Searching crystals of three elements for a target minimum direct gap

Using G0W0@PBE in VASP, we calculate the minimum direct gap of 11 crystals of three elements one by one until one reaches 7.472 eV, within 0.200 eV. All structures were first relaxed with r2SCAN. Only then were the listed properties calculated, with a different method. The table below lists each candidate with its mean atomic mass, which is known in advance.

```
candidate,structure,mean atomic mass (u)
ScAlO3,R3c,23.99
HfGe3O8,P2/m,43.70
TiSiC2,P6_3mc,24.99
LaYO3,P3m1,55.16
Ge3PbO8,C2/m,46.09
GaIn5P6,P3m1,69.14
CsAuSe,Cmcm,136.28
HfSiO4,P-6m2,45.10
HfTi3O8,Cm,37.51
Zr3HfO8,P4/mmm,48.35
AlPO4,I-4,20.33
```

For crystals of three elements, previous results suggest a simple guide: where the mean atomic mass is higher, the minimum direct gap is mostly smaller. The candidates are picked with this in mind.

First calculated is TiSiC2, and the result is 1.694 eV.

Because this is too low, we try AlPO4, which has a lower mean atomic mass (20.33 u), and obtain 9.059 eV.

Because this is too high, we try ScAlO3, which has a higher mean atomic mass (23.99 u), and obtain 7.391 eV.

This crystal is the one that was looked for, so the search ends here.